Crystals of space group R3m: picking a crystal with the desired volume per atom

The target is a volume per atom of 26.187 Å³, with a tolerance of 0.600 Å³, among 14 crystals of space group R3m. Each candidate is calculated separately with r2SCAN in the unnamed code. Every candidate has a known mean atomic mass, shown in the following table.

| candidate | mean atomic mass (u) |
|---|---|
| Ga2In5Sb7 | 111.8 |
| VSiC2 | 25.8 |
| MgZnO2 | 30.4 |
| MgAl2O4 | 20.3 |
| Ga4AsP3 | 55.8 |
| KNbO3 | 36.0 |
| MgZnSe2 | 61.9 |
| Ga4InP5 | 54.9 |
| In4AsP3 | 78.4 |
| Si3Sn | 50.7 |
| Si3Ge | 39.2 |
| HgS | 116.3 |
| NbSiC2 | 36.3 |
| MgZnS2 | 38.5 |

For crystals of space group R3m, earlier results link a higher mean atomic mass to a larger volume per atom in most cases. This is used to pick the next candidate.

For MgZnSe2, the first candidate, the result is 24.459 Å³.

That is too low, so the next pick has a higher mean atomic mass: In4AsP3, with 78.4 u. It gives 26.422 Å³.

That is within the tolerance, so this crystal is the one being looked for.